## The density of crystals of two elements and the search for a target value

The task is to find, among 14 crystals of two elements, a crystal with a density of 6.636 g/cm³ within 0.400 g/cm³. We calculate one candidate after another with SevenNet-l3i5, using SevenNet 0.13.0.

Each candidate comes with a known mean atomic mass, listed in the table below.

```
candidate	structure	mean atomic mass (u)
Nb2O5	Pmmn	38.0
LiRh	WC type	54.9
CaBr2	rutile	66.6
LaCu2	P6/mmm	88.7
PtBi2	CdI2 type	204.3
LiPd	R-3m	56.7
TaN	zinc blende	97.5
PtGe2	Pnnm	113.4
Ti2Al3	R-3m	35.3
HfO2	I4_1/amd	70.2
MnAs	Pnma	64.9
ZrS	NiAs type	61.6
Li11Co2	I-43m	14.9
NiAs	NiAs type	66.8
```

To choose the next candidate, I rely on earlier results for crystals of two elements: those with a higher mean atomic mass mostly have a higher density.

Our first calculation treats LaCu2 and gives a density of 7.103 g/cm³.

Since the last value is too high, the next candidate is HfO2, with a lower mean atomic mass of 70.2 u. We obtain 8.229 g/cm³.

The rule of thumb fails for HfO2, whose result lies further from the target. Clearly the mean atomic mass does not tell the whole story, and the search goes on. Because the result is too high, we move to a lower mean atomic mass and choose LiRh (54.9 u). Its result is 6.718 g/cm³.

That is close enough to 6.636 g/cm³, and the search ends with this crystal.